Share of Sb replaced by Bi required for a specified lattice parameter a in Li3Sb (Fm-3m)

For Li3Sb (Fm-3m), the share of Sb replaced by Bi is varied until the lattice parameter a equals 4.6383 Å within 0.0080 Å. Each run is a PET-OMAD-S calculation in UPET. The accessible settings are limited to 0, 33.3, 66.7 and 100 %.

At 66.7 %, the first result is 4.6620 Å.

This is above the target. One run does not show which direction to go, so a second run is made at 33.3 %. It gives 4.6222 Å. The results for the adjacent settings 33.3 % and 66.7 % enclose 4.6383 Å, yet each lies outside the tolerance. The closest result belongs to 33.3 % and amounts to 4.6222 Å. Joining the two results by a straight line gives an estimate of about 47 % for the target.